## Finding the pressure that gives GeSnTeS (P4/mmm) a chosen density

This section searches for the pressure that brings the density of GeSnTeS (P4/mmm) to 5.938 g/cm³, to within 0.010 g/cm³, using r2SCAN calculations in GPAW. Runs are possible at 0, 1, 2 and 3 GPa, and not at any setting in between.

The result of the first run, at 0 GPa, is 5.650 g/cm³. It is known that pressure raises the density. As the value obtained so far is too low, the search moves to 2 GPa, and the result there is 5.850 g/cm³. A linear estimate from the last two results places the target near 2.9 GPa, so the next run is at 3 GPa, the closest setting. It gives 5.942 g/cm³. Since this falls within the tolerance, the search is complete after three runs.

For reference, all of these runs are collected in the following table in the order they were carried out.

| pressure (GPa) | density (g/cm³) |
|---|---|
| 0 | 5.650 |
| 2 | 5.850 |
| 3 | 5.942 |